**Selection from crystals of space group C2/m by volume per atom**

Here the question is which of 15 crystals of space group C2/m reaches a volume per atom of 12.49 Å³ within 0.40 Å³, answered by calculating one candidate at a time with PBE+U in VASP. Each candidate's mean atomic mass, known before the search, is shown below.

| candidate | mean atomic mass (u) |
|---|---|
| Rb2CoF5 | 40.6 |
| VMn3Al2O8 | 28.4 |
| RbFeCoF6 | 34.9 |
| LiAlNi3O5 | 29.0 |
| K4VNi2O6 | 32.4 |
| SrCoC2O6 | 26.7 |
| NaHf2MnF11 | 42.9 |
| Mg4FeO5 | 23.3 |
| K2NaV6O13 | 27.9 |
| Gd3FeSi3 | 87.4 |
| Li3NbFe4O8 | 29.1 |
| Sr2MnSeO6 | 40.5 |
| Cs4MnCo3F12 | 49.6 |
| Li4GdMg8 | 29.2 |
| RbLiFeO2 | 36.1 |

The choice of candidates was guided by earlier results for crystals of space group C2/m, in which those with a higher mean atomic mass mostly show a larger volume per atom. The first candidate is Gd3FeSi3, with a calculated volume per atom of 20.40 Å³. Too high. A crystal with a lower mean atomic mass is chosen, Cs4MnCo3F12 (49.6 u), and gives 17.28 Å³. The value lies above the target. The search therefore moves to K4VNi2O6, whose mean atomic mass of 32.4 u is lower, and obtains 17.09 Å³. As the value is above the target, SrCoC2O6 is chosen next for its lower mean atomic mass of 26.7 u, and it gives 12.04 Å³. Next, K2NaV6O13 is chosen, since its mean atomic mass of 27.9 u lies nearest to 27.2 u, where a straight line through the last two results meets the target. It gives 12.15 Å³. The search thus ends with this crystal, which meets the target within the tolerance.